Among 14 crystals of three elements, a crystal with a Debye temperature of 694 K (tolerance 20 K) is sought. Each candidate is calculated separately with PET-OMat-S+D3(BJ) in UPET 0.3.1. Known values of mean atomic mass for all candidates:

| candidate | structure | mean atomic mass (u) |
|---|---|---|
| Cd5TeSe4 | I-4m2 | 100.6 |
| TiPtSi | half-Heusler | 90.3 |
| Sc2InN3 | I4/mmm | 41.1 |
| TaNb2N3 | Cm | 68.1 |
| Al4As3P | P-43m | 45.5 |
| FeSeS | P2_12_12 | 55.6 |
| Al4AsP3 | Amm2 | 34.5 |
| AlGa5Sb6 | Cm | 92.2 |
| Sc3Al2N5 | Immm | 25.9 |
| HgZnTe2 | R3m | 130.3 |
| Ba3SrS6 | Imm2 | 69.2 |
| LiZnP | half-Heusler | 34.4 |
| Ga2SbAs | P3m1 | 84.0 |
| WMo2Si6 | C222 | 60.5 |

Earlier results for crystals of three elements show that those with a higher mean atomic mass mostly have a lower Debye temperature. This guides the choice of candidates.

Run 1, Sc3Al2N5: 932 K.

Above target. Selecting a higher mean atomic mass: WMo2Si6, mean atomic mass 60.5 u, result 615 K.

Linear estimate: target at mean atomic mass ≈ 51.9 u. Nearest remaining candidate: FeSeS, mean atomic mass 55.6 u. Result: 562 K.

The outcome for FeSeS does not follow the rule of thumb, so mean atomic mass cannot be the only relevant quantity. The search continues with the remaining candidates. To raise the result, Sc2InN3 is chosen, whose mean atomic mass is lower (41.1 u). Its value is 676 K.

This is the crystal that was looked for. No further candidates are examined.